# Selection of a candidate from crystals that contain oxygen on the basis of effective electron mass

Which of 9 crystals that contain oxygen has an effective electron mass of 0.518 mₑ within 0.010 mₑ? To answer this, candidates were calculated one after another using PBE as implemented in Elk. The structures employed here were taken from earlier relaxations performed with r2SCAN. The table below gives the band gap of each candidate, taken from earlier calculations.

| candidate | structure | band gap (eV) |
|---|---|---|
| InAgO2 | R-3m | 0.32 |
| Cs2O | R-3m | 0.98 |
| MgO | rock salt | 4.86 |
| LuAgO2 | R-3m | 2.13 |
| ZnO | wurtzite | 0.81 |
| LaAgO2 | R-3m | 2.96 |
| ScAgO2 | R-3m | 2.15 |
| Li2O | antifluorite | 5.05 |
| LuYO3 | P3m1 | 4.20 |

The choice of the next candidate draws on earlier results for crystals that contain oxygen, in which a larger band gap was mostly accompanied by a larger effective electron mass.

Starting with ZnO, the calculated effective electron mass is 0.147 mₑ. This is too low, so a crystal with a larger band gap was chosen next: MgO, with a band gap of 4.86 eV. It gives 0.353 mₑ. Since the result is too low, a candidate with a larger band gap was selected, namely Li2O (5.05 eV), which gives 0.513 mₑ. This crystal meets the requirement, and no further candidates were examined.